For CaMgTe2 (P3m1), we look for the biaxial strain in the (0001) plane that brings the mean nearest-neighbour distance to 2.8599 Å, to within 0.0007 Å, using PBEsol calculations in VASP 6.6.1. For this, the options are 0, +1.2, +2.4 and +3.6 %, with nothing outside that list.

Run one is at +1.2 % and comes out at 2.8523 Å. So far the result is too low, and stretching a crystal usually moves its atoms apart. That points to +2.4 %, and the run there gives 2.8572 Å. A straight line through the last two runs reaches the target at about +3.1 %. The nearest available setting is +3.6 %, which gives 2.8596 Å. Close enough to 2.8599 Å, so no further runs are needed.